Our goal is a crystal with a shear modulus of 17.4 GPa, within 4.0 GPa, among 11 crystals of space group Amm2. With MACE-MPA-0 in MACE 0.3.16, we calculate one candidate at a time until we find one.

The following table shows the volume per atom for each candidate, as obtained in earlier calculations.

| candidate | volume per atom (Å³) |
|---|---|
| Mg5Al3 | 20.2 |
| Ta2VCN2 | 11.1 |
| Ti2CoNiSi2 | 13.1 |
| ScNbGa2Sb2 | 20.0 |
| ScNb2VB4 | 11.1 |
| Cd2Ag2AsPO8 | 13.7 |
| Al3CoRhRu | 13.0 |
| CrNi2B3 | 8.1 |
| Zn3Ni10Si3 | 11.4 |
| Ni2PtRu3Si3 | 12.6 |
| Ni2PdPt3Si3 | 13.8 |

Among crystals of space group Amm2, earlier results show that the shear modulus is mostly lower when the volume per atom is larger, which gives us a sensible order in which to test the candidates.

As a first candidate we take ScNbGa2Sb2, which gives 44.2 GPa. Too high. A crystal with a larger volume per atom should bring us closer, so we try Mg5Al3 with 20.2 Å³, which gives 17.5 GPa. That makes this crystal the one sought, and no further candidates need to be checked.